Which of the crystals of space group P4/nmm has the wanted shear modulus

This search looks among 9 crystals of space group P4/nmm for a shear modulus of 91.73 GPa, within 3.00 GPa, calculating one candidate at a time with PBE in CP2K 2026.2.

Values of the mean nearest-neighbour distance from earlier calculations are collected below for all candidates.

```
candidate  mean nearest-neighbour distance (Å)
CdPtPb                                  2.8756
ZrSeO                                   2.4492
NaSnSb                                  3.1153
WSiAs                                   2.5786
LaAgBiSb                                3.1110
SrCaH4                                  2.4446
LaHS                                    2.6547
WO3                                     1.8244
ZrSiSe                                  2.7053
```

Among crystals of space group P4/nmm, a larger mean nearest-neighbour distance has mostly gone with a lower shear modulus in earlier results. The search uses this as a guide.

1. For the first candidate, CdPtPb, the result is 16.03 GPa.
2. Too low. Next comes WO3, whose mean nearest-neighbour distance is smaller at 1.8244 Å, and it gives 92.02 GPa.

The search is complete, since this crystal's result is within the tolerance.